Among 14 crystals of three elements, the search looks for a band gap of 2.78 eV, allowing 0.10 eV. Each candidate is calculated separately with LDA in SIESTA. Before these calculations, all structures had been relaxed with PBE.

Candidates, with their mean atomic mass as already known:

| candidate | mean atomic mass (u) |
|---|---|
| CdHgS2 (P3m1) | 94 |
| Zn5GeO6 (P3m1) | 41 |
| AlInO3 (R-3) | 38 |
| Fe3Co2Pd5 (C2/m) | 82 |
| ScAl3O6 (P-3m1) | 22 |
| ZrSO (P2_13) | 46 |
| ReTeS (F-43m) | 115 |
| NaCrS2 (R-3m) | 35 |
| Al5AsP4 (I-4) | 33 |
| Sc3InN4 (Pmmm) | 38 |
| Mn2ZnSe4 (spinel) | 70 |
| Mg3Al2N4 (C2/c) | 20 |
| NbW2Si6 (C2/m) | 70 |
| Nb4CN3 (Pm) | 53 |

For crystals of three elements, earlier results link a higher mean atomic mass to a smaller band gap in most cases. Candidates are chosen with this in mind.

First, Al5AsP4 is calculated. Result: 1.45 eV. Since the value is below the target, the search moves to a lower mean atomic mass. Mg3Al2N4, at 20 u, yields 2.78 eV. The crystal meets the criterion, so no further candidate is needed. Total: two runs.